### The volume per atom of Li2AgAuPd2O4 (Pmm2) as a function of biaxial strain in the (100) plane

The question is at which biaxial strain in the (100) plane the volume per atom of Li2AgAuPd2O4 (Pmm2) reaches 12.86 Å³, within 0.03 Å³. Calculations with PBE in VASP answer it. Calculations are available only at -1, 0, +1 and +2 %, so the answer must be chosen from these settings.

In the first run, at -1 %, the value obtained is 12.68 Å³. Because stretching a crystal usually gives it more volume, a value that is too low calls for a move to +1 %. That setting gives 13.03 Å³.

A straight line through the two latest results gives about 0.0 % for the target. The nearest available setting, 0 %, yields 12.85 Å³. This meets the target of 12.86 Å³ within the tolerance, and no further runs are needed.